The search asks which of 13 crystals that contain tin has a formation energy of -1.783 eV/atom, within 0.090 eV/atom. The formation energy is calculated with PBE+U in VASP 6.6.1, one candidate at a time. Before any calculation of the target property, the mean atomic mass of every candidate was already available, as listed below.

| candidate | structure | mean atomic mass (u) |
|---|---|---|
| Mn3Sn2O9 | Cc | 39.02 |
| Mn3SnO8 | P6_3mc | 34.29 |
| Ba2CrSn2O8 | P4bm | 53.24 |
| Eu2SnP2 | Ibam | 96.92 |
| GdFe6Sn6 | P6/mmm | 92.66 |
| NiSnBO4 | Cmce | 36.03 |
| EuPdSn | Pnma | 125.70 |
| CaCoSn2O6 | C2/c | 43.24 |
| Eu3Au4Sn4 | I-43m | 156.24 |
| MnAg2Sn2F14 | C2/m | 40.74 |
| EuGaSn | Cmcm | 113.46 |
| EuCo2NiSn2 | P-62m | 94.32 |
| GdIrSn | Pnma | 156.06 |

Since earlier results for crystals that contain tin show that those with a higher mean atomic mass mostly also have a higher formation energy, the mean atomic mass served as a guide in choosing the next candidate.

Calculating GdFe6Sn6 first yields a formation energy of -0.097 eV/atom. Being above the target, this calls for a lower mean atomic mass. The next candidate is therefore Mn3SnO8, whose mean atomic mass of 34.29 u leads to -1.840 eV/atom. That result matches the target of -1.783 eV/atom, so this crystal is the one that was sought.